We want the biaxial strain in the (001) plane that brings the volume per atom of ZrNbN2 (P4/mmm) to 11.552 Å³, with a tolerance of 0.010 Å³. To find it, we run calculations with MACE-MPA-0 in MACE 0.3.16 at several settings. Keep in mind that results can be obtained for -0.5, 0, +0.5 and +1 % only, so those are the settings we can check.

As a starting point we take 0 %, which gives 11.637 Å³. With the result too high, we use a piece of physics: stretching a crystal usually gives it more volume. That puts the next setting at -0.5 %, and the calculation gives 11.558 Å³. This meets the target of 11.552 Å³ within the tolerance, which took two runs in all.